# The density of Al4GaInN6 (P3m1) as a function of pressure

The question is at which pressure the density of Al4GaInN6 (P3m1) reaches 4.707 g/cm³, within 0.010 g/cm³. Calculations with PET-OMat-S in UPET 0.3.1 answer it. Calculations are available only at 0, 2.5, 5, 7.5 and 10 GPa, so the answer must be chosen from these settings.

The first run, at 0 GPa, gives 4.470 g/cm³. The value so far is too low. Since pressure raises the density, the next run uses 2.5 GPa, which gives 4.534 g/cm³. A straight line through the last two runs reaches the target near 9.3 GPa. The nearest available setting, 10 GPa, gives 4.710 g/cm³. This meets the target of 4.707 g/cm³ within the tolerance, and no further runs are needed.

The table below lists all runs described above, in the order in which they were performed.

| pressure (GPa) | density (g/cm³) |
|---|---|
| 0 | 4.470 |
| 2.5 | 4.534 |
| 10 | 4.710 |